To find a band gap of 4.134 eV within 0.300 eV among 12 crystals with the cubic perovskite structure, the candidates are calculated one by one with r2SCAN+D3(BJ) in GPAW.

Earlier calculations provide the volume per atom for all candidates. These values are collected below.

| candidate | volume per atom (Å³) |
|---|---|
| RbMgF3 | 13.254 |
| CsCaBr3 | 36.552 |
| LaAlO3 | 10.820 |
| KGeI3 | 40.363 |
| RbCdF3 | 17.047 |
| CsGeI3 | 41.480 |
| CsMgF3 | 14.637 |
| RbGeI3 | 40.789 |
| KMgF3 | 12.464 |
| CsPbI3 | 49.696 |
| CsPbCl3 | 35.695 |
| CsPbBr3 | 40.959 |

Within crystals with the cubic perovskite structure, earlier results link a larger volume per atom to a smaller value of band gap in most cases. The candidates are chosen accordingly.

First, CsPbBr3 is calculated, giving a band gap of 1.896 eV. The result lies below the target. The search therefore moves to CsPbCl3, whose volume per atom is smaller at 35.695 Å³, and obtains 2.302 eV. From a linear estimate, the target corresponds to a volume per atom of about 11.942 Å³. The search continues with KMgF3, whose volume per atom of 12.464 Å³ is nearest, and obtains 8.400 eV. Too high a value calls for a larger volume per atom, so RbCdF3 (17.047 Å³) follows. It gives 3.885 eV. This crystal matches the target 4.134 eV, so the search stops here after four runs.